The aim here is to find the pressure at which Si5SnC6 (P3m1) has a density of 4.21 g/cm³, to within 0.01 g/cm³, using PBEsol in the unnamed code. Runs can be carried out at 0, 1.5, 3, 4.5 and 6 GPa but not in between or beyond these settings.

Our first run is at 4.5 GPa and gives 4.18 g/cm³. So far the value is too low. Since pressure raises the density, the next run moves to the side that this points to, with 6 GPa, and gives 4.21 g/cm³. This meets the tolerance, and the search ends here, having taken two runs in total.